The task: find one of 10 crystals of three elements whose band gap is 1.805 eV, within 0.100 eV. We calculate candidates one by one with HSE06@PBE in GPAW. Before these calculations we relax all structures with PBEsol.

The mean atomic mass needs no new calculation. The table shows it for each candidate.

| candidate | mean atomic mass (u) |
|---|---|
| Al3InN4 (Cm) | 31.47 |
| HfSiO4 (P4/nbm) | 45.10 |
| K4BeP2 (R-3m) | 32.48 |
| ZrSnO4 (I4_1/a) | 45.66 |
| Li3AuS2 (Ibam) | 46.99 |
| Mg3TeS2 (P31m) | 44.11 |
| MgSnSe2 (Pm) | 75.24 |
| Al2InAs3 (C222) | 65.59 |
| CsNa3Se6 (Cm) | 67.57 |
| In2HgSe4 (I-4) | 106.59 |

The choice follows a trend from earlier results for crystals of three elements: a higher mean atomic mass mostly comes with a smaller band gap. HfSiO4 goes first. It gives 6.093 eV. Above the target. Next comes MgSnSe2, with a higher mean atomic mass of 75.24 u. It gives 1.471 eV. A straight line through the two latest results points to a mean atomic mass near 73.06 u. The remaining candidate closest to this is CsNa3Se6 (67.57 u). The calculation yields 1.474 eV. The value falls short. We choose Al2InAs3, whose mean atomic mass of 65.59 u is lower. The calculation yields 1.822 eV. This is the crystal we are looking for, so the search ends.